Runs with PBEsol in VASP 6.6.1 are used to find the pressure at which HfWO5 (Pmma) reaches a lattice parameter a of 7.302 Å. A deviation of up to 0.006 Å is accepted. Runs are possible only at 0, 2.5, 5 and 10 GPa.

We start at 0 GPa. The result is 7.365 Å. So far the result is too high. Since pressure usually shortens the lattice parameters, the next run uses 5 GPa. The result is 7.304 Å. The tolerance is met, so the search ends. It took two runs in total.